This search looks for the thickness of a film with (311) faces that brings the mean nearest-neighbour distance of Mg2Ge (antifluorite) to 2.635 Å within 0.004 Å. All runs use r2SCAN in the unnamed plane-wave code. Runs are possible at 5.8, 9.6, 13.4 and 17.3 Å only, so the answer has to be one of these settings.

At 17.3 Å, the first run yields 2.650 Å.

With the first setting already at the limit of the range and its result too high, every remaining candidate lies on one side. Next in line is 13.4 Å, with a result of 2.643 Å.

Moving in the right direction but falling short, the search continues at 9.6 Å, which gives 2.632 Å.

Here the target of 2.635 Å is met within the tolerance, after three runs in total.